**How the share of Si replaced by Ge sets the lattice parameter c of Pd3PtSi4 (Cmc2_1)**

At which share of Si replaced by Ge does the lattice parameter c of Pd3PtSi4 (Cmc2_1) reach 5.705 Å, within 0.008 Å? We answer this with PBEsol calculations in GPAW 26.7.0. Runs can be carried out at 0, 25, 50, 87.5 and 100 % but not in between or beyond these settings.

A first calculation at 100 % yields 5.724 Å.
Next came 50 %, which gave 5.639 Å. It was chosen because the first run, made at the outermost setting, had produced a value that was too high, leaving only the settings on one side.
A linear estimate from the last two results puts the target near 89 %. We therefore run at 87.5 %, the closest available setting, and obtain 5.705 Å.
This is close enough to the target of 5.705 Å, within the tolerance, and the search ends after three runs.